Goal: a band gap of 0.226 eV ± 0.004 eV for Bi2Te2S (R-3m), by varying the strain along [11-20] under uniaxial stress. Calculations: rVV10, the unnamed code. Runs are possible only at -3, -2, -1 and 0 %.

At -1 %: 0.181 eV. Too low, but which way to go is not yet known. At 0 %: 0.145 eV. Drawing a straight line through the last two results gives roughly -2.2 %. The closest setting, -2 %, yields 0.206 eV. The last two runs, joined by a straight line, point to about -2.7 %. At -3 %, the closest available, the result is 0.225 eV. The target of 0.226 eV is met within the tolerance, and the search stops here.